### Finding the biaxial strain in the (0001) plane that gives Li14P2N6O3 (P-3) the wanted strain normal to the plane

For Li14P2N6O3 (P-3), the aim was to find the biaxial strain in the (0001) plane at which the strain normal to the plane reaches −0.7 %, to within 0.1 %. The calculations were made with r2SCAN in VASP. As it stands, we can compute results at -2.4, -1.2, +1.2 and +2.4 % and at no other settings.

The starting point was −1.2 %, where the result was 0.6 %. With the result too high, I relied on the fact that a crystal that is stretched in a plane usually gets thinner across it. That points towards +2.4 %, which gave −1.3 %. The last two runs, joined by a straight line, suggest about +1.3 %. At +1.2 %, the nearest setting available, the result was −0.7 %. With this result the target is met within the tolerance, after three runs.